This entry seeks the biaxial strain in the (111) plane at which MnCo2Si (Heusler) has a strain normal to the plane of 0.6 %. A deviation of 0.1 % is accepted. The runs use PBEsol in the unnamed code. Runs are available only at the following settings: -2, -1, +1 and +2 %.

The search starts at -2 %. The value there is 1.3 %. It is known that a crystal that is stretched in a plane usually gets thinner across it. The value reached so far is too high. The next run therefore uses +1 %. Its result is -0.6 %.

The last two runs define a straight line. It meets the target at about -0.9 %. At -1 %, the nearest setting, the value is 0.6 %. The tolerance is met. The search is complete after three runs.